The question is which biaxial strain in the (11-20) plane gives IrTe2 (CdI2 type) a density of 10.463 g/cm³, within 0.020 g/cm³. It is answered by calculations with PBE+D3(BJ), carried out in VASP 6.6.1. Calculations are available only at the following settings: -1.5, -0.75, 0, +0.75 and +1.5 %.

The search begins at +0.75 %, which gives 10.365 g/cm³. As the result to date is too low, and because stretching a crystal usually lowers its density, the search moves to −0.75 %. This gives 10.546 g/cm³. Drawing a straight line through the last two results gives about −0.06 % for the target. The run is made at 0 %, the nearest available setting, and yields 10.455 g/cm³. The result agrees with the target of 10.463 g/cm³ within the tolerance, so the search stops here.

The following table gives each of these runs in turn, in the order in which they were carried out.

```
strain (%),density (g/cm³)
0.75,10.365
-0.75,10.546
0,10.455
```